# Search over biaxial strain in the (001) plane for a target volume per atom in La4SeSO4 (P2/m)

Objective: a volume per atom of 20.48 Å³ ± 0.04 Å³ for La4SeSO4 (P2/m), reached by adjusting the biaxial strain in the (001) plane. Method: PBEsol, run in Quantum ESPRESSO. Only 0, +1.2, +2.4 and +3.6 % are available as settings for the runs.

A first run at 0 % gives a value of 19.72 Å³. The result so far is too low, and stretching a crystal usually gives it more volume. On that basis the search continues with +1.2 %, which returns 19.98 Å³. By a linear estimate the target lies at about +3.5 %. The nearest setting, +3.6 %, is run next and gives 20.49 Å³. This meets the target: at +3.6 % the value is 20.49 Å³, after three runs.